At which pressure does the volume per atom of Hf2TiO6 (P-3m1) come to 10.00 Å³, within 0.03 Å³? This is determined here by calculations with PBEsol, carried out in the unnamed plane-wave code. Only the settings 0, 5, 10, 15 and 20 GPa were available for the runs.

The first run, at 0 GPa, gives 10.17 Å³. At this point the result is too high. It is known that pressure lowers the volume per atom. This points the search toward 5 GPa, where the value is 9.99 Å³. This is within the tolerance of the target, so the search ends here. Between the runs, the value would equal 10.00 Å³ exactly at roughly 4.72 GPa, by interpolation.